Matching a set density within crystals that contain nitrogen

For 12 crystals that contain nitrogen, the question is which one has a density of 13.510 g/cm³, give or take 0.400 g/cm³. The density of each candidate is calculated in turn with PBEsol in VASP 6.6.1. Below, each candidate is shown with its mean atomic mass, which is available in advance.

| candidate | mean atomic mass (u) |
|---|---|
| Sc3Al2BN6 (C2/m) | 24 |
| ZrHf2TiNb2N6 (C2) | 64 |
| HfN (WC type) | 96 |
| Ti4CN (I-4m2) | 36 |
| In4C3N (Pm-3m) | 64 |
| Re2N (P6_3/mmc) | 129 |
| Al2B2AsN3 (Cm) | 24 |
| Ti5MoN6 (C2/m) | 35 |
| TiTa2CN2 (P-3m1) | 75 |
| AlGaInN3 (I4mm) | 42 |
| Hf3Ti2N5 (I4/mmm) | 70 |
| GaInB2N4 (P2/m) | 33 |

Guided by earlier results for crystals that contain nitrogen, the search assumes that a higher mean atomic mass mostly means a higher density.

First in line is In4C3N, with a density of 7.952 g/cm³. Too low. The search turns to HfN, whose mean atomic mass of 96 u is higher, and finds 13.728 g/cm³. This crystal is the one that was looked for, found after two runs.